## How the biaxial strain in the (111) plane controls the volume per atom of FeSi (P2_13)

We want the biaxial strain in the (111) plane at which FeSi (P2_13) has a volume per atom of 10.86 Å³, give or take 0.02 Å³. To find it we run PBEsol calculations with VASP. Keep in mind, though, that runs are possible at -1, 0, +1 and +2 % and nowhere in between.

First we try 0 %. That gives 10.69 Å³. What we have so far is too low. Physics helps here: stretching a crystal usually gives it more volume. Following that, the next setting is +1 %, and it gives 10.85 Å³. This lands close enough to 10.86 Å³, so we are done after two runs.